### Search over shear strain between [11-20] and [1-100] for a target mean nearest-neighbour distance in CaCdSn (P-62m)

The target is a mean nearest-neighbour distance of 2.9534 Å for CaCdSn (P-62m), with a tolerance of 0.0010 Å. We vary the shear strain between [11-20] and [1-100] and compute each setting with LDA in GPAW. Runs are possible only at 0, +1.12, +2.25 and +3.38 %, and the search therefore stays within this set.

We begin with a run at 0 %. It gives 2.9661 Å. With the first setting at the edge of the range and its value too high, the search has only one direction to go. It proceeds to +1.12 %, which gives 2.9615 Å. A straight line through the two latest runs points to about +3.1 %. The closest available setting, +3.38 %, returns 2.9499 Å. A straight line through the last two runs reaches the target at about +2.7 %. The nearest available setting is +2.25 %, and it gives 2.9559 Å. Between the adjacent settings +2.25 % and +3.38 % the result passes the target of 2.9534 Å, but neither value is close enough. The best available is +2.25 %, which gives 2.9559 Å. A linear estimate puts the target at about +2.7 %.